# A crystal with a chosen ionisation energy among films with (010) faces that contain selenium

The question is which of 12 films with (010) faces that contain selenium reaches an ionisation energy of 5.74 eV, within 0.06 eV. Each candidate is calculated in turn, with r2SCAN in VASP. The candidates and their mean nearest-neighbour distance, as known from earlier calculations, are as follows.

```
candidate         crystal structure    film  mean nearest-neighbour distance (Å)
Zn5Te4Se(010)                    Cm   4.2 Å                                2.496
Zn3SeS2(010)                   Imm2  17.3 Å                                2.324
Zn2BeSeS2(010)                 Imm2  22.2 Å                                2.198
ZnCdSe2(010)                 Pmc2_1  21.6 Å                                2.501
Pb3TeSe2(010)                  C2/c  13.2 Å                                2.925
Cd3Te2Se(010)                  Imm2   6.7 Å                                2.701
Rb2Pd3Se4(010)                 Fddd   5.5 Å                                2.622
BeCd4Te3Se2(010)                 Cm   8.7 Å                                2.534
Cu2SiSeS2(010)                 Imm2   5.5 Å                                2.173
Al2Se3(010)                      Cc  10.0 Å                                2.363
Cd4TeSeS2(010)                   Cm  10.7 Å                                2.567
Tl3AsSe2S(010)                   Cm   4.8 Å                                2.585
```

Earlier results for films with (010) faces that contain selenium show a trend. Those with a larger mean nearest-neighbour distance mostly have a lower ionisation energy. This guides the choice of candidates.

Tl3AsSe2S(010) is calculated first. The ionisation energy is 4.69 eV. Too low. So the next candidate has a smaller mean nearest-neighbour distance. This is Al2Se3(010), at 2.363 Å. Result: 6.20 eV. A straight line through the last two results puts the target at a mean nearest-neighbour distance of about 2.431 Å. Of the candidates left, Zn5Te4Se(010) comes nearest with 2.496 Å, and it gives 5.69 eV. It meets the target of 5.74 eV within the tolerance. The search stops after three runs.